The aim is the biaxial strain in the (10-10) plane at which TiOsP (P-62m) has a mean nearest-neighbour distance of 2.4477 Å, to within 0.0020 Å. Calculations use PET-OMat-S in UPET. The available settings are -3, -2, -1 and 0 %. No other setting can be run.

At 0 %, the first calculation gives 2.4599 Å.

It is known that stretching a crystal usually moves its atoms apart. Because the current value is too high, the next run used -2 % and obtained 2.4376 Å.

A linear estimate puts the target at roughly -1.1 %, so the next run is at -1 %, the closest setting. It gives 2.4490 Å.

That result is within the tolerance, and the search stops after three runs.